**What biaxial strain in the (001) plane gives BaZrO3 (cubic perovskite) the mean nearest-neighbour distance we want?**

We want the biaxial strain in the (001) plane at which BaZrO3 (cubic perovskite) has a mean nearest-neighbour distance of 2.263 Å, to within 0.002 Å, and we find it with LDA calculations in VASP 6.6.1. The possible settings are -1.5, -0.75, 0, +0.75 and +1.5 %. Runs at other values are not an option.

The first run, at 0 %, gives 2.253 Å. With the current value too low, we can use a simple physical fact. Stretching a crystal usually moves its atoms apart. Following this, the search moves to +1.5 % and obtains 2.262 Å. That is within the tolerance, so the search ends here after two runs.